Which share of Se replaced by Ge puts the lattice parameter a of Cu2ZnSnSe4 (I-42m) at 5.69 Å, allowing 0.01 Å either way? Runs with r2SCAN in the unnamed code provide the answer. Runs were possible at a fixed set of values, namely 0, 6.25, 12.5 and 25 %.

The first run, at 25 %, gives 5.61 Å. Starting at one end of the range gave a value below the target. The search can now only go in one direction. It continues with 12.5 %. The result there is 5.66 Å. By a linear estimate, the target lies near 5.0 %. The next run uses the closest setting, 6.25 %. It returns 5.67 Å. The step helped, but it fell short. We go further, to 0 %. There the value is 5.69 Å. That counts as a match for 5.69 Å. The search stops after four runs.